## On the biaxial strain in the (001) plane required for a specified minimum direct gap in ZrTi2Pb3O9 (P4mm)

The aim is to determine the biaxial strain in the (001) plane at which the minimum direct gap of ZrTi2Pb3O9 (P4mm) reaches 2.529 eV to within 0.040 eV. The question is addressed through calculations with PBE in VASP. Runs were possible at 0, +0.75, +1.5 and +2.25 % only, and the discussion below is confined to these settings.

At 0 %, the initial calculation yields a value of 2.800 eV. An extreme setting was chosen for the first run, and the result exceeds the target. Consequently the search is confined to one side of the range. The next run, at +0.75 %, returns 2.645 eV.

A linear estimate based on the last two runs places the target near +1.31 %. The closest setting that can be used is +1.5 %, and there the result is 2.457 eV. The search ends without a setting that meets the tolerance. The settings +0.75 % and +1.5 % are adjacent, and their results enclose the target of 2.529 eV, but both lie outside the permitted deviation. The closest result is that of +1.5 %, namely 2.457 eV. Interpolating linearly between the two gives an estimate of about +1.21 %.